Which pressure gives BeTe (zinc blende) a mean nearest-neighbour distance of 2.401 Å, within 0.001 Å? Runs with GFN1-xTB in tblite settle this. We may carry out runs at 0, 0.5, 1, 1.5 and 2 GPa and at no intermediate or additional settings.

At 1.5 GPa the result is 2.392 Å. At present the value is too low. It is known that pressure usually brings the atoms closer together, so the search moves to 0.5 GPa. This gives 2.401 Å. This falls within the tolerance, which ends the search.